# Screening of crystals of space group P3m1 for a target Debye temperature

I wanted to find out which of 12 crystals of space group P3m1 had a Debye temperature of 241 K, within 20 K. The candidates were calculated one at a time with PET-OMat-S in UPET 0.3.1.

The table below lists the mean nearest-neighbour distance of each candidate, taken from earlier calculations.

```
candidate    mean nearest-neighbour distance (Å)
GaIn5As3P3                                 2.578
AlCoCu                                     2.488
Mg5HgS6                                    2.478
ZnGeN2                                     1.893
Zr2NbCN2                                   2.260
Al6PN5                                     1.940
CoCu2AuSn4                                 2.615
MgCd5Te3Se3                                2.728
TaCrMo4N6                                  2.153
Zn4Se3S                                    2.435
YInN2                                      2.213
In2Ni2Au                                   2.602
```

Earlier results for crystals of space group P3m1 showed that those with a larger mean nearest-neighbour distance mostly had a lower Debye temperature, and this was used to guide the choice of candidates.

The first calculation was for TaCrMo4N6, and the result was 682 K. Because the result was too high, the search turned to a larger mean nearest-neighbour distance. MgCd5Te3Se3, with a mean nearest-neighbour distance of 2.728 Å, gave 171 K. A straight line through the last two results put the target at a mean nearest-neighbour distance of about 2.649 Å. Of the remaining candidates, CoCu2AuSn4 came closest, with 2.615 Å, and it gave 218 K. The last two results, joined by a straight line, pointed to a mean nearest-neighbour distance of about 2.560 Å. The next candidate was therefore GaIn5As3P3, with 2.578 Å, and it gave 269 K. To bring the value down, a candidate with a larger mean nearest-neighbour distance was needed. The choice was In2Ni2Au, at 2.602 Å, and its result was 229 K. The result was within the tolerance, so this crystal was the one looked for.